**Finding the strain along [010] under uniaxial stress that gives Au2PbS3 (Cc) its wanted volume per atom**

This search targets a volume per atom of 35.116 Å³, within 0.005 Å³, for Au2PbS3 (Cc). The variable is the strain along [010] under uniaxial stress, and PBE calculations in VASP 6.6.1 supply each value. Runs are available at -0.5, 0, +0.5 and +1 % and at no other settings.

The first run, at -0.5 %, gives 35.011 Å³. The value so far is too low. Since stretching a crystal usually gives it more volume, the search moves to 0 %, which gives 35.051 Å³. A straight line through the last two runs reaches the target at about +0.81 %. The nearest available setting is +1 %, and it gives 35.117 Å³. The value now falls within the tolerance, which ends the search after three runs.